The question here is which of 13 crystals that contain gallium reaches a longitudinal speed of sound of 8.690 km/s, give or take 0.200 km/s. We calculated the longitudinal speed of sound one candidate at a time, using PET-OMat-S in UPET 0.3.1.

The table below lists the mean atomic mass of each candidate, which we already know.

```
candidate,mean atomic mass (u)
Al2GaP2N (Cm),33.27
Sc3AlGa2N6 (Cm),32.11
BaZrGa2O6 (P4/mmm),46.40
AlGa5Sb2As4 (P1),76.57
Sc2AlGaN4 (Cm),30.33
GaInCdSiAs4 (I-4),78.09
Ga5BP6 (P3m1),45.44
Ta2GaFe3 (P6_3/mmc),99.86
Nb8GaNi2Si (P422),79.87
Al6GaSb7 (I-4m2),77.42
Mn2Al4GaNi (Pmmm),43.28
Y2ScGaN4 (P-42m),43.56
Sc2AlGaN4 (P-1),30.33
```

Among crystals that contain gallium, earlier results show that a lower longitudinal speed of sound is mostly found where the mean atomic mass is higher. This guided our choice.

The first candidate is Mn2Al4GaNi, and its longitudinal speed of sound comes out as 5.934 km/s.

The result is too low. Sc2AlGaN4 (Cm), with a mean atomic mass of 30.33 u, is a candidate with a lower mean atomic mass, and it gives 8.632 km/s.

So this is the crystal we were looking for.